At what share of Ni replaced by Co does the volume per atom of Ni (fcc) reach 10.764 Å³, to within 0.003 Å³? Calculations with PET-OMat-S in UPET 0.3.1 answer the question. Only certain settings are open to the calculations here, namely 0, 12.5, 50, 87.5 and 100 %.

A first calculation at 12.5 % comes out at 10.773 Å³. The result lies above the target. To learn which way to move, we need a second point, so the next run is at 0 %. It comes out at 10.765 Å³. This falls within the tolerance of the target, and the search ends after two runs.